The target is a band gap of 2.67 eV for LiNbO3 (R-3c), within 0.01 eV. The setting to vary is the pressure. Each run uses PBE in the unnamed plane-wave code. The choice of setting is limited to -2, -1, 0, 0.3, 0.7, 1.5, 3, 5, 7.5 and 10 GPa.

The calculation at 0 GPa comes first. It gives 2.50 eV. This is too low. One run does not show which way to go. So a second run is made at 3 GPa. It gives 2.57 eV. Draw a straight line through the last two results. It meets the target near 7.29 GPa. So the next run is at 7.5 GPa, which gives 2.65 eV. The last step helped, but more is needed. So the next run is at 10 GPa. It gives 2.67 eV. That is close enough. The search took four runs.